Selecting one of the crystals that contain rubidium by its mean nearest-neighbour distance

The search covers 12 crystals that contain rubidium. Target: a mean nearest-neighbour distance of 1.666 Å, within 0.050 Å. Each run is one SevenNet-l3i5 calculation in SevenNet 0.13.0 for one candidate.

The mean atomic mass is already known for each candidate. The table lists it.

```
candidate,structure,mean atomic mass (u)
Rb2TeI6,Fm-3m,117.77
RbSnF3,cubic perovskite,52.23
RbF,rock salt,52.23
Rb2TeCl6,Fm-3m,56.80
RbKMg2F6,Fm-3m,28.72
Rb2Te,antifluorite,99.51
RbTaO3,C2/m,62.88
RbIn6Ag4,P-6m2,109.62
RbNa3O12,I-42m,21.65
RbBrF6,R-3,34.92
CsRbGeF6,P3m1,45.00
RbK2Ti3P3Br6,P-62m,58.64
```

In crystals that contain rubidium, mean atomic mass and mean nearest-neighbour distance mostly rise together: a higher mean atomic mass goes with a larger mean nearest-neighbour distance. Earlier results show this, and we use it here. The first candidate is Rb2TeI6. Its mean nearest-neighbour distance comes out at 3.247 Å. Too high. We move to a lower mean atomic mass and pick RbBrF6, whose mean atomic mass is 34.92 u. This gives 2.045 Å. Above the target. Next candidate: RbNa3O12, with a lower mean atomic mass of 21.65 u. Result: 1.688 Å. The result is within the tolerance of the target. We have found the crystal.